Calculations with PBE in the unnamed code are used to find which of 11 germanium-doped crystals has a substitution energy of 1.910 eV, within 0.070 eV. They are made for one candidate at a time. Earlier calculations give the change in volume per atom of every candidate. These values are collected in the following table.

```
candidate   crystal structure                                                                 defect  change in volume (%)
Ca2In2O5                 Ima2                                             Ge-doped, cell of 36 atoms                  −0.4
HfNbAl6                  C2/m                                             Ge-doped, cell of 24 atoms                  −0.3
Si3Se2O4                   C2                                             Ge-doped, cell of 27 atoms                   0.9
Fe4AsP                   P4mm                                             Ge-doped, cell of 24 atoms                  −1.0
Nb4AsP3                    Cc                                             Ge-doped, cell of 32 atoms                   0.6
Al7As5P2                  R3m                                             Ge-doped, cell of 42 atoms                   0.3
Y2Ga8Cu                P4/mmm                                             Ge-doped, cell of 33 atoms                   0.2
NiSi                     Pnma                                             Ge-doped, cell of 32 atoms                   0.8
TiTaSi4                  C2/m                                             Ge-doped, cell of 36 atoms                   0.5
Ga2InP3                    Cm  Ge-doped, −3.6% biaxial strain in the (11-20) plane, cell of 24 atoms                   0.8
Al2In2AsP3               Pmm2                                             Ge-doped, cell of 32 atoms                   1.0
```

Within germanium-doped crystals, earlier results show a larger change in volume per atom mostly paired with a higher substitution energy, and this is what guides the choice here. The first candidate is Ge-doped Si3Se2O4, whose substitution energy comes out as 1.767 eV. The value falls short, so we pick Ge-doped Al2In2AsP3, whose change in volume per atom is larger at 1.0 %. It yields 1.948 eV. Since the result is within the tolerance, the search has found its crystal.